Using SevenNet-0 in SevenNet 0.13.0, the density was calculated for one candidate at a time, to find which of 10 crystals that contain niobium reaches 5.46 g/cm³, within 0.30 g/cm³.

The table below gives the mean atomic mass of each candidate, which is known beforehand.

```
candidate   structure  mean atomic mass (u)
ZrTaNbO6         P3m1                    51
TaNbN2          P-6m2                    75
Nb4Pd3P8        P-4m2                    63
NbSnPb2O6        Pmm2                    72
Na2TaNbSe6         R3                    79
HfNbPb2O6        I4mm                    78
NbSbO4         P4/mmm                    46
NbSbS4           Cmmm                    57
Ta2NbN3          Amm2                    83
NbFeO4           Cmmm                    35
```

The choice is guided by earlier results for crystals that contain niobium. In these, crystals with a higher mean atomic mass mostly also have a higher density.

First in line is NbFeO4. Its density is 5.07 g/cm³. The value falls short, which points to a crystal with a higher mean atomic mass. Next is ZrTaNbO6 (51 u), giving 7.90 g/cm³. The result lies above the target. We therefore moved to a lower mean atomic mass and tried NbSbO4 (46 u), which gives 6.62 g/cm³. The search aimed at 5.46 g/cm³ and ends here without a hit. The results so far, together with the rule used to choose candidates, put the mean atomic mass of the wanted crystal between 35 u and 46 u. No untried candidate lies in that window. Of the crystals computed, NbFeO4 came closest, with 5.07 g/cm³.